The task is to find the biaxial strain in the (001) plane at which CsAuTe (Pmma) has a band gap of 0.61 eV, to within 0.01 eV. The calculations use PBEsol in CP2K. The available settings are -3.6, -2.4, -1.2 and 0 %, and no others can be used for a run.

We begin with 0 %, which gives 0.83 eV. The first run used a setting at one end of the range, and its value came out too high. That leaves only settings on one side, so the next run uses -1.2 %, which gives 0.75 eV. Drawing a straight line through the last two points, we expect the target at about -3.3 %. At -3.6 %, the nearest setting we can use, the result is 0.61 eV. With this, we are within the tolerance of the target, and no further runs are needed.